Screening point defects in crystals that contain silicon for a target defect formation energy

Among 14 point defects in crystals that contain silicon, one with a defect formation energy of 4.3 eV, within 0.4 eV, is sought. Calculations with PBEsol in the unnamed code are run one candidate at a time.

The outward shift of the neighbours of every candidate is known from earlier calculations. We list them below.

| candidate | crystal structure | defect | mean outward shift of neighbours (Å) |
|---|---|---|---|
| Si5C3 | P3m1 | Si-on-C antisite (site 2 of 3), cell of 32 atoms | 0.28 |
| BaSi2 | CdI2 type | Ba-on-Si antisite, cell of 54 atoms | 0.14 |
| Si2GeC | P3m1 | Ge vacancy, cell of 35 atoms | −0.40 |
| Ti2MoSi2 | P4/mbm | Mo vacancy, cell of 39 atoms | −0.06 |
| Ti8Si7Ge | C2/m | Ti vacancy (site 3 of 3), cell of 31 atoms | −0.05 |
| Si9Ge | Cm | Ge-on-Si antisite (site 2 of 9), cell of 30 atoms | 0.04 |
| Si2SnO6 | C2 | Sn vacancy, cell of 35 atoms | 0.05 |
| Nb2Si3C5 | P3m1 | C vacancy (site 2 of 5), cell of 39 atoms | −0.03 |
| Co3Ni2Si10 | R-3m | Si vacancy (site 3 of 5), cell of 44 atoms | −0.01 |
| ThCoSi3 | I4mm | Th-on-Co antisite, cell of 25 atoms | 0.32 |
| SiGe3O8 | C2/m | Ge-on-Si antisite, cell of 48 atoms | 0.08 |
| TiFe4Si3 | P4/mmm | Si-on-Ti antisite, cell of 32 atoms | −0.05 |
| Mg2HfSiO6 | R3 | Mg-on-Si antisite, cell of 40 atoms | 0.21 |
| Si2GeN4 | Pm | Ge vacancy (site 2 of 2), cell of 41 atoms | 0.01 |

We choose candidates using a trend in earlier results for point defects in crystals that contain silicon. In these, the defect formation energy is mostly higher when the outward shift of the neighbours is larger.

The Si vacancy in Co3Ni2Si10 is the first candidate. It gives 1.8 eV. Too low. A crystal with a larger outward shift of the neighbours is next. The Ba-on-Si antisite in BaSi2 has 0.14 Å and gives 4.1 eV. This crystal meets the target. The search took two runs.